A screen of crystals that contain vanadium by maximum zone-centre phonon frequency without LO shift

Among 13 crystals that contain vanadium, we look for one with a maximum zone-centre phonon frequency without LO shift of 167.1 cm⁻¹, within 20.0 cm⁻¹, calculating each candidate separately with SevenNet-0 in SevenNet. The table lists the mean nearest-neighbour distance of each candidate, taken from earlier calculations.

| candidate | structure | mean nearest-neighbour distance (Å) |
|---|---|---|
| NbVZn6 | P4/mmm | 2.7243 |
| ScV4N5 | P4/mmm | 1.8534 |
| K2VCS | P-6m2 | 2.6015 |
| V3Ru | Fm-3m | 2.5935 |
| VNiMo2Si2 | Pmma | 2.4559 |
| NbVAg2O6 | Fm-3m | 2.0953 |
| La2VAlO6 | P4/mmm | 2.0678 |
| Nb2VW3 | Cmmm | 2.6752 |
| TaVN2 | Imm2 | 2.1447 |
| TiVCo2 | Pmm2 | 2.4858 |
| HfV3N4 | P4/mmm | 2.0301 |
| VPb2SbO6 | Pmm2 | 2.1052 |
| VW3Si8 | Immm | 2.5893 |

Among crystals that contain vanadium, a larger mean nearest-neighbour distance mostly goes with a lower maximum zone-centre phonon frequency without LO shift, according to earlier results. The search uses this to choose the next candidate.

First in line is ScV4N5, with a calculated value of 633.5 cm⁻¹. To bring the value down, the search moves to a larger mean nearest-neighbour distance. With 2.5935 Å, V3Ru is chosen, and it gives 178.4 cm⁻¹. This is the crystal that was sought, and no further candidates need to be checked.